We look for a band gap of 2.623 eV, within 0.100 eV, among 11 crystals of space group I-4m2, calculating one candidate at a time with PBEsol in CP2K 2026.2. Earlier calculations give the formation energy of each candidate:

```
candidate  formation energy (eV/atom)
Ga2InSb2P                      −0.100
TlAgSe2                         0.028
LuYV2O8                        −3.063
VCoB2                          −0.636
YTaGe2O8                       −2.415
MgZn2S3                        −0.992
Lu2VAsO8                       −2.658
SiGe9                           0.013
AlGa2AsP2                      −0.426
GeSb2S4                        −0.194
HfTiSi2O8                      −3.034
```

For crystals of space group I-4m2, earlier results suggest that the band gap is mostly smaller when the formation energy is higher. We let this guide the search.

Candidate one is VCoB2, and its band gap is 0.000 eV. The result is below the target, so we move to a lower formation energy. The crystal LuYV2O8, at −3.063 eV/atom, gives 2.873 eV. The last two results give a linear estimate of about −2.852 eV/atom for the formation energy. Of the remaining crystals, HfTiSi2O8, at −3.034 eV/atom, is nearest, and it gives 2.580 eV. That is close enough to the target of 2.623 eV, so this crystal is the answer.